# Screening crystals of space group C2/m by refractive index

Target: refractive index of 1.659 ± 0.050 among 12 crystals of space group C2/m. Candidates are calculated one by one with PBEsol in VASP. From earlier calculations, the minimum direct gap of each candidate is known:

| candidate | minimum direct gap (eV) |
|---|---|
| Li2CO3 | 4.63 |
| Sc2Ga2InN5 | 1.98 |
| Mg3ZnO4 | 3.63 |
| Sc2Si2O7 | 4.56 |
| CaZnO2 | 2.90 |
| Ba2TaBiO6 | 2.44 |
| NaTi2BiO6 | 2.81 |
| V2ZnO6 | 2.20 |
| YAl2GaN4 | 1.95 |
| Y2InCu3O6 | 1.89 |
| Mg3CdF8 | 5.17 |
| Mg2TiGeO6 | 2.42 |

The choice of candidates follows a trend seen earlier for crystals of space group C2/m. Those with a larger minimum direct gap mostly have a lower refractive index.

The search starts at Sc2Ga2InN5, which gives a refractive index of 3.031. The result is too high. Moving to a larger minimum direct gap, Mg3CdF8 at 5.17 eV gives 1.471. A linear estimate puts the target at a minimum direct gap of about 4.79 eV. Li2CO3 comes nearest with 4.63 eV and yields 1.639. The result is close enough to 1.659, and the search ends with this crystal.